### Search among crystals that contain titanium for a given density of states near the Fermi level

The question here is which of 11 crystals that contain titanium has a density of states near the Fermi level of 0.402 states/eV per atom, within 0.030 states/eV per atom. I calculated the density of states near the Fermi level for one candidate at a time with PBE in VASP.

For each candidate, the volume per atom was already available from earlier calculations. These values are as follows.

| candidate | structure | volume per atom (Å³) |
|---|---|---|
| TiGa2 | I4/mmm | 16.54 |
| TiAl2Co | P3m1 | 14.68 |
| TiNiCu2 | F-43m | 12.72 |
| TiNb2C | P6_3/mmc | 15.16 |
| TiCo4Mo | F-43m | 12.07 |
| TiInH2O4 | Pm | 9.66 |
| TiNbSi4 | Amm2 | 14.67 |
| Hf3TiN4 | Pm-3m | 11.23 |
| ZrTiVN3 | P3m1 | 10.17 |
| TiNb3C2N2 | P-6m2 | 10.72 |
| TiW7 | P-4m2 | 16.37 |

For crystals that contain titanium, earlier results indicate that the density of states near the Fermi level is mostly higher where the volume per atom is larger. I chose the candidates accordingly.

A first calculation for TiNbSi4 gave 0.436 states/eV per atom. This is too high, so I turned to a crystal with a smaller volume per atom: TiNiCu2, whose volume per atom is 12.72 Å³. It gave 0.912 states/eV per atom. The result for TiNiCu2 moved away from the target, against the rule of thumb, so the volume per atom is not all that counts. With the result too high, a smaller volume per atom was called for, and TiInH2O4 (9.66 Å³) came next, giving 0.381 states/eV per atom. With this result inside the tolerance, this crystal is the one sought, found after three runs.